## Adjusting the pressure to bring W3Mo5N8 (P-3m1) to a target mean nearest-neighbour distance

The task is to find the pressure for which the mean nearest-neighbour distance of W3Mo5N8 (P-3m1) equals 2.1276 Å, allowing 0.0009 Å. Runs are done with PBEsol in Quantum ESPRESSO 7.5. We are restricted to 0, 3, 6 and 12 GPa. Any other setting cannot be run.

At 0 GPa the result is 2.1461 Å. As the value is too high and pressure usually brings the atoms closer together, the search moves to 3 GPa. This gives 2.1413 Å. From a linear estimate the target lies at about 11.6 GPa. The run at 12 GPa, as near as is available, gives 2.1277 Å. That meets the target of 2.1276 Å within tolerance. No further runs needed.